### Tuning the band gap of GeSnSeS3 (Ima2) through the biaxial strain in the (001) plane

The target is a band gap of 0.43 eV for GeSnSeS3 (Ima2). A deviation of up to 0.01 eV is acceptable. We change the biaxial strain in the (001) plane and calculate with r2SCAN in VASP. Only the following settings can be chosen for a run: -1.5, 0, +1.5 and +3 %.

First we try 0 %. We obtain 0.38 eV. The result is below the target. We do not yet know the direction to move. We try +1.5 % and get 0.30 eV. A straight line through the two latest points crosses the target at roughly -0.9 %. So we go to -1.5 %, the nearest setting. This gives 0.43 eV. This result is within the tolerance. No more runs are needed.